Among 10 crystals of space group Imm2 that contain carbon, we look for one whose formation energy comes to 0.608 eV/atom, allowing 0.060 eV/atom. The formation energy is obtained with PBE in GPAW 26.7.0, candidate by candidate.

Earlier calculations give the mean nearest-neighbour distance of each candidate, as listed in the following table.

| candidate | mean nearest-neighbour distance (Å) |
|---|---|
| Ta2NbSi2C5 | 2.091 |
| Si2C | 1.989 |
| Si4Ge3SnC2 | 2.109 |
| Hf2Ta2NbC5 | 2.252 |
| SiGeC14 | 1.600 |
| Hf2NbCN2 | 2.239 |
| Nb2CN | 2.230 |
| ZrHf2CN2 | 2.281 |
| Ta4Nb4P7C | 2.461 |
| Ta2CN | 2.235 |

For crystals of space group Imm2 that contain carbon, earlier results link a larger mean nearest-neighbour distance to a lower formation energy in most cases. The choice of the next candidate follows this rule.

We begin with Ta2NbSi2C5, which gives -0.052 eV/atom. This is too low, so a crystal with a smaller mean nearest-neighbour distance comes next: Si2C, with 1.989 Å. It gives 0.100 eV/atom. According to a straight line through the two most recent results, the target corresponds to a mean nearest-neighbour distance of about 1.648 Å. Of the crystals not yet calculated, SiGeC14, with 1.600 Å, lies nearest, and it gives 0.569 eV/atom. With this result inside the tolerance, the search among the crystals stops here.